This search aimed to find the biaxial strain in the (001) plane that brings the minimum direct gap of NaPF6 (Fm-3m) to 6.970 eV, within 0.010 eV. All runs used vdW-DF-C09 in SIESTA. Runs were only possible at 0, +1.5, +3 and +4.5 %.

At 0 %, the first calculation gave 7.083 eV. After the first run at the end of the range gave too high a value, the only settings left were on one side of it. We ran +3 % next. The result was 6.880 eV. The last two runs, joined by a straight line, pointed to about +1.7 %. The next run was at +1.5 %, the nearest available setting, and gave 6.973 eV. This was within the tolerance, so the search ended after three runs.